Question: which of these 9 crystals of three elements reaches an effective hole mass of 0.876 mₑ, within 0.050 mₑ? We answer it with r2SCAN+rVV10 in VASP, one candidate per run. Structure relaxation was a separate step. It used another method, PBEsol. Earlier calculations provide one more number per candidate, the band gap. See the table.

| candidate | band gap (eV) |
|---|---|
| Zn2TeSe (P-4m2) | 1.480 |
| Cu2IBr (R3m) | 1.014 |
| Lu3TaO7 (C222_1) | 3.743 |
| ScGaN2 (P3m1) | 1.345 |
| TiSi2N4 (R3m) | 1.991 |
| Mn2TeS (Cm) | 0.521 |
| YAsO4 (I4_1/a) | 4.529 |
| Al5GaN6 (P3m1) | 3.977 |
| GeSn3O8 (Immm) | 1.692 |

This rule holds for crystals of three elements in earlier results: if the band gap is larger, the effective hole mass is mostly larger too. It guides the search. We start with TiSi2N4. Its effective hole mass comes out as 0.967 mₑ. The value is above the target. So the next crystal should have a smaller band gap. GeSn3O8 has 1.692 eV, and it gives 1.389 mₑ. Against the rule of thumb, GeSn3O8 moves us away from the target. The band gap is clearly not all that counts. The search continues. Since the result is too high, a candidate with a smaller band gap was selected, namely Mn2TeS (0.521 eV), which gives 0.892 mₑ. The search ends here, after three runs. This is the crystal we looked for.